Using PBE in the unnamed code, we look for the pressure at which YAlIn2N4 (I4/mmm) has a density of 6.818 g/cm³, give or take 0.010 g/cm³. Runs are limited to 0, 2, 4 and 8 GPa, and no other setting can be chosen.

At 0 GPa, the first calculation gives 6.658 g/cm³.

The current value is too low. Since pressure raises the density, the next setting has to lie on the side that corrects this, which is 4 GPa. It gives 6.814 g/cm³.

Since this is close enough to 6.818 g/cm³, within the tolerance, no further runs are needed. The search took two runs in total.